# Picking a crystal by its minimum direct gap from crystals of space group Cmc2_1

Which of 16 crystals of space group Cmc2_1 has a minimum direct gap of 0.937 eV, within 0.100 eV? We calculate the minimum direct gap for one candidate at a time, with PBEsol in VASP.

We start from the volume per atom values of the candidates, which come from earlier calculations:

<table>
<tr><th>candidate</th><th>volume per atom (Å³)</th></tr>
<tr><td>Ag5BiS4</td><td>20.132</td></tr>
<tr><td>Ti3N2O3</td><td>11.374</td></tr>
<tr><td>ScTaO4</td><td>12.658</td></tr>
<tr><td>Al3P2N</td><td>16.325</td></tr>
<tr><td>Ba2CdAs2</td><td>31.855</td></tr>
<tr><td>Ba2Nb2O7</td><td>14.527</td></tr>
<tr><td>Ag5PS4</td><td>19.390</td></tr>
<tr><td>ScIn2N3</td><td>15.038</td></tr>
<tr><td>Zn3SO2</td><td>13.920</td></tr>
<tr><td>Cd3TeS2</td><td>27.593</td></tr>
<tr><td>Rb2Se3</td><td>32.206</td></tr>
<tr><td>Cs2LiVO4</td><td>18.488</td></tr>
<tr><td>Na2Se3</td><td>23.668</td></tr>
<tr><td>K2Se3</td><td>29.250</td></tr>
<tr><td>Mg2CdSeS2</td><td>24.334</td></tr>
<tr><td>Li2SnO3</td><td>11.939</td></tr>
</table>

Earlier results show a rule for crystals of space group Cmc2_1: if the volume per atom is larger, the minimum direct gap is mostly smaller. The choice follows this rule.

1. The first candidate is Ba2Nb2O7, with a minimum direct gap of 2.674 eV.
2. Too high. We pick a crystal with a larger volume per atom, Mg2CdSeS2 (24.334 Å³), and get 2.282 eV.
3. This lies above the target. A crystal with a larger volume per atom comes next, namely Rb2Se3 (32.206 Å³), and the result is 0.883 eV.

That is close enough to the target of 0.937 eV, so this crystal is the answer.